## The band gap across crystals that contain hafnium: a search for one value

Among 12 crystals that contain hafnium, we look for one with a band gap of 3.5 eV, within 0.1 eV. We calculate candidates one by one with r2SCAN+D3(BJ) in GPAW 26.7.0.

From earlier calculations, each candidate has the following formation energy:

```
candidate     structure  formation energy (eV/atom)
HfBr4              P2/c                      -1.821
Hf3TiTe8           R-3m                      -0.932
ZrHf2Se5S            Cm                      -1.623
HfPt2TeSe3S2         Cm                      -0.750
HfSn3S8            C2/m                      -0.900
ZrHfCl8             P-1                      -2.161
ZrHf2S6           P-3m1                      -1.900
Hf3Te2Se2S2        C2/m                      -1.471
Zr2HfTaSe8         P2/m                      -1.392
Hf4TiSe10          C2/m                      -1.502
Hf2SnTe2Se4        P3m1                      -0.991
HfPt3Se5S3           Pm                      -0.744
```

The choice follows a trend seen in earlier results for crystals that contain hafnium. Those with a higher formation energy mostly have a smaller band gap.

The first candidate is Hf4TiSe10. It gives 0.3 eV. We need a higher value, so we choose ZrHfCl8, with a lower formation energy of -2.161 eV/atom. Its result is 4.0 eV. The value is too high. Next comes HfBr4, whose formation energy of -1.821 eV/atom is higher, and it gives 3.5 eV. With this crystal the search is complete after three runs, since it is the one we are looking for.